The question is at what pressure the lattice parameter c of BaTi2PbO6 (P4/mmm) equals 7.806 Å, give or take 0.009 Å. Each run is a PET-OMAD-S calculation in UPET. Calculations can be done at 0, 5, 10 and 15 GPa and at no other setting.

Run one is at 0 GPa and yields 7.879 Å. So far the result is too high. We know that pressure usually shortens the lattice parameters. That points to 5 GPa, which gives 7.808 Å. This meets the target, and we stop.